Finding a crystal with a given electron affinity among films with (001) faces

The goal is an electron affinity of 4.0 eV, within 0.2 eV, among 11 films with (001) faces. Each candidate is calculated in turn, using PBEsol in CP2K. For each candidate, the band gap from earlier calculations is as follows.

| candidate | crystal structure | film | band gap (eV) |
|---|---|---|---|
| NbInO4(001) | P2/c | 5.1 Å | 2.6 |
| SnO2(001) | – | 8 Å, O at the surface | 0.6 |
| Ba2HfO4(001) | I4/mmm | 6.7 Å | 2.9 |
| PbTe(001) | rock salt | 9.8 Å | 0.6 |
| Zr2Hf3O10(001) | – | 8 Å, Zr at the surface | 3.1 |
| LaNbO4(001) | I4_1/a | 5.9 Å | 4.1 |
| TiO2(001) | P4_2/mnm | 4.4 Å | 1.4 |
| Sr3Cd2S5(001) | – | 15 Å, Cd at the surface | 0.4 |
| Ba2PbO4(001) | I4/mmm | 6.6 Å | 1.8 |
| SnPbF4(001) | – | 8 Å, Sn at the surface | 3.8 |
| NiWO4(001) | P2/c | 7.4 Å | 0.3 |

For films with (001) faces, earlier results mostly pair a larger band gap with a smaller electron affinity. Candidates are picked with this in mind.

1. A first run on Sr3Cd2S5(001) yields 5.7 eV.
2. Too high. Moving to a larger band gap, we try TiO2(001) (1.4 eV) and get 3.9 eV.

Here the search ends, since this is the crystal that was looked for.